A series of PBE+D3(BJ) calculations with GPAW was used to identify the share of Se replaced by S at which the formation energy of NbW3Te4Se4 (Pm) comes to -0.5221 eV/atom, within 0.0080 eV/atom. Calculations are available only at the following settings: 0, 25, 50, 75 and 100 %.

The search started at 75 % with a result of -0.5072 eV/atom. This is too high, and since the direction of change is not yet known, a second run was made at 50 %. It gives -0.4596 eV/atom.

The last step went in the wrong direction, so the next run was made on the other side, at 100 %. It gives -0.5462 eV/atom. The search ends without a setting that meets the tolerance. The target of -0.5221 eV/atom falls between the results obtained at 75 % and 100 %, which are adjacent among the available settings. The nearest value, -0.5072 eV/atom, belongs to 75 %. A straight line between the two results would reach the target at about 85 %.